Adjusting the biaxial strain in the (10-10) plane until MnCO3 (R-3c) has the required band gap

Goal: find the biaxial strain in the (10-10) plane at which MnCO3 (R-3c) has a band gap of 3.36 eV (±0.01 eV). All runs used r2SCAN in VASP 6.6.1. Runs are only available at -1.5, -1, -0.5 and 0 %.

Starting at 0 %: 3.40 eV.

The value from the first run, at the edge of the available settings, is too high. That leaves one direction only, and -0.5 % gives 3.36 eV. That is close enough, so the search stops after two runs.